My goal was a formation energy of -1.9618 eV/atom for Ge3N4 (Fd-3m), within 0.0900 eV/atom, by adjusting the share of Ge replaced by Hf. I did the calculations in VASP at the r2SCAN level. Any run I do has to be at one of 0, 33.3, 83.3 and 100 %, as no other settings are possible.

I began with 0 %, which gave -0.1034 eV/atom. The value from my first run was too high, and that run had used the last setting available in that direction. That left one side only, so I tried 33.3 % and got -0.5541 eV/atom. I was heading the right way but hadn't reached the target, so I tried 100 % next. The result was -1.9660 eV/atom. This is close enough to -1.9618 eV/atom, and the search ended with that run. Interpolating between the runs, exactly -1.9618 eV/atom would be reached at about 99.8 %.

Listed in the order I made them, these are all the runs mentioned above.

| share replaced (%) | formation energy (eV/atom) |
|---|---|
| 0 | -0.1034 |
| 33.3 | -0.5541 |
| 100 | -1.9660 |